## Maximum zone-centre phonon frequency without LO shift as a selection criterion within crystals that contain titanium

Among 10 crystals that contain titanium, which has a maximum zone-centre phonon frequency without LO shift of 333.91 cm⁻¹, within 20.00 cm⁻¹? To find out, we calculated the maximum zone-centre phonon frequency without LO shift of one candidate at a time with PBEsol in VASP. The table below gives the mean nearest-neighbour distance for each candidate, as obtained in earlier calculations.

| candidate | structure | mean nearest-neighbour distance (Å) |
|---|---|---|
| TiSiO4 | P2_1/c | 1.8015 |
| TiGeO4 | I-4m2 | 1.9019 |
| HfTiSi | half-Heusler | 2.6935 |
| TiAl3 | Cmmm | 2.7309 |
| Ba2TiPbO6 | Amm2 | 2.1277 |
| TiNiSi2 | P4/mmm | 2.5713 |
| TiIn | P4/mmm | 2.9610 |
| Ti3Cu2 | I4/mmm | 2.6034 |
| La2TiRuO6 | P4/mmm | 2.0907 |
| Ti2CuRu | P4mm | 2.5634 |

In earlier results for crystals that contain titanium, the mean nearest-neighbour distance and the maximum zone-centre phonon frequency without LO shift mostly move in opposite directions, so that a larger mean nearest-neighbour distance goes with a lower maximum zone-centre phonon frequency without LO shift. We use this to pick candidates.

For the first candidate, TiSiO4, the calculation yields a maximum zone-centre phonon frequency without LO shift of 846.13 cm⁻¹. This is above the target, so we turned to TiNiSi2, whose mean nearest-neighbour distance of 2.5713 Å is larger. Its result is 410.91 cm⁻¹. The linear estimate based on the last two results is a mean nearest-neighbour distance of about 2.7075 Å. We therefore calculated HfTiSi, whose mean nearest-neighbour distance of 2.6935 Å is the closest among those left, and obtained 251.53 cm⁻¹. A linear estimate from the last two results places the target near a mean nearest-neighbour distance of 2.6303 Å. The closest remaining candidate is Ti3Cu2, at 2.6034 Å, which gives 298.45 cm⁻¹. We ended the search at this point. Both the values obtained so far and the rule used to pick candidates indicate that the wanted crystal should have a mean nearest-neighbour distance between 2.5713 Å and 2.6034 Å. No candidate left untried lies in this window. The nearest value came from Ti3Cu2 (298.45 cm⁻¹).